### Finding the biaxial strain in the (0001) plane that gives InTe (P-6m2) a chosen mean nearest-neighbour distance

Using PBE+D4 in CP2K 2026.2, we look for the biaxial strain in the (0001) plane that brings the mean nearest-neighbour distance of InTe (P-6m2) to 2.822 Å, within 0.001 Å. The runs can only be made at the following settings: -1.5, -0.75, 0, +0.75 and +1.5 %.

We start at +1.5 %. This gives 2.842 Å. At this point the value is too high. It is known that stretching a crystal usually moves its atoms apart, so the search moves to 0 %. The result there is 2.831 Å. A straight line through the last two runs reaches the target at about -1.23 %. The nearest available setting is -1.5 %, which gives 2.822 Å. With this result close enough to 2.822 Å, the search ends after three runs.